## How the thickness of a film with (11-20) faces controls the mean nearest-neighbour distance of BN (wurtzite)

The question is this. At which thickness of a film with (11-20) faces does the mean nearest-neighbour distance of BN (wurtzite) reach 1.502 Å, within 0.002 Å? Calculations with PBE in CP2K will answer it. Only the settings 3.8, 5.1, 6.4 and 7.7 Å can be computed. Values between them are not available.

The first setting is 6.4 Å. It gives 1.498 Å.

This is too low. One run does not show which way to go. A second run is therefore made at 7.7 Å. It gives 1.502 Å. That value falls within the tolerance, and the search stops here.